The minimum direct gap of crystals of space group R-3: locating a crystal with a wanted value

Here it is shown how one of 13 crystals of space group R-3 can be found with a minimum direct gap within 0.100 eV of 1.876 eV. Each calculation is made with r2SCAN+rVV10 in VASP 6.6.1 and covers a single candidate.

Before the search is started, the mean atomic mass is known for every candidate, as shown below.

```
candidate  mean atomic mass (u)
CrF6                      23.71
CaMgC2O6                  18.44
SnPS3                     49.17
Li2SbPO6                  26.26
HfSnO3                    69.04
TiGeO3                    33.70
Li2VSbO6                  28.26
AgBiP2Se6                 85.26
NiPSe3                    65.32
ZnCdC2S6                  39.42
CdHgC2S6                  52.94
Li2NbSbO6                 32.45
NaAuC2N2                  45.33
```

Among crystals of space group R-3, a higher mean atomic mass has mostly been found together with a smaller minimum direct gap in earlier results. The search is guided by this rule.

To begin with, the minimum direct gap of ZnCdC2S6 is calculated. It is 1.433 eV. The value is too low. The next candidate is therefore TiGeO3, whose mean atomic mass of 33.70 u is lower, and 1.579 eV is found for it. A straight line through the last two results puts the target at a mean atomic mass of about 22.06 u. Of the remaining candidates, CrF6 comes nearest, with 23.71 u, and gives 1.944 eV. Since the result is close enough to the target, 1.876 eV, this crystal is taken as the answer.